### Finding the pressure at which TiMoN2 (P-3m1) reaches a target mean nearest-neighbour distance

At what pressure is the mean nearest-neighbour distance of TiMoN2 (P-3m1) 2.1242 Å, to within 0.0020 Å? We find out with PBEsol calculations in VASP 6.6.1. Runs are possible only at 0, 5, 10 and 15 GPa.

The first run, at 10 GPa, gives 2.1080 Å. The current result is too low. It is known that pressure usually brings the atoms closer together. This points to 0 GPa, which gives 2.1279 Å. With the target between the values at 0 GPa and 10 GPa, the next setting is 5 GPa, between the two. It yields 2.1176 Å. No setting reaches 2.1242 Å within the tolerance. 0 GPa and 5 GPa are neighbours, and their results bracket the target, but neither lies within the tolerance. The closest is 0 GPa, with 2.1279 Å. A straight line between the two results reaches 2.1242 Å at about 1.8 GPa.